Setting the mean nearest-neighbour distance of LiSiNO (Pca2_1) by adjusting the thickness of a film with (100) faces

Problem: find the thickness of a film with (100) faces for which the mean nearest-neighbour distance of LiSiNO (Pca2_1) is 1.6895 Å, within 0.0009 Å. Method: calculations with r2SCAN, carried out in the unnamed code. Calculations can only be carried out at the following settings: 5.2, 7.9, 10.5 and 13.1 Å.

At 13.1 Å, the first calculation gives 1.6940 Å.

Next comes 10.5 Å, which gives 1.6895 Å. It is chosen because the first run, made at the extreme setting, gave a value that was too high, so only settings on the opposite side are left to try.

No more runs are needed, since this result is within the tolerance of the target.